# Adjusting the share of As replaced by Sb until Al6As5P (Pm) has the required volume per atom

Which share of As replaced by Sb puts the volume per atom of Al6As5P (Pm) at 26.7 Å³, within 0.2 Å³? Calculations with PET-OMat-S in UPET settle it. Runs are only available at 0, 40, 60, 80 and 100 %.

The first run, at 60 %, gives 26.2 Å³. That is too low, and one run doesn't tell which way to go, so I tried 40 %: 25.2 Å³. The step went the wrong way. At 100 %, on the other side, I get 28.5 Å³. The target is bracketed by 60 % and 100 %. At 80 %, between them, the result is 27.3 Å³. 60 % and 80 % sit next to each other and their results straddle 26.7 Å³, but both fall outside the tolerance. The nearer one is 60 %, at 26.2 Å³. A linear estimate between them gives roughly 69 %.